The aim here is a band gap of 0.98 eV for MgHgSe2 (R3m), to within 0.01 eV, by adjusting the biaxial strain in the (0001) plane. Each trial is a calculation with HSE06@PBE in GPAW. Before these calculations, each structure was relaxed with another method, PBE. It helps to keep in mind that the calculations cover just -1.6, -0.8, 0, +0.8 and +1.6 %, and nothing beyond these settings.

Starting at 0 %, the calculation returns 0.96 eV. That is too low, and a single run does not show which way to move, so a second run is made at -0.8 %. It gives 0.98 eV. This result is within the tolerance, which brings the search to an end.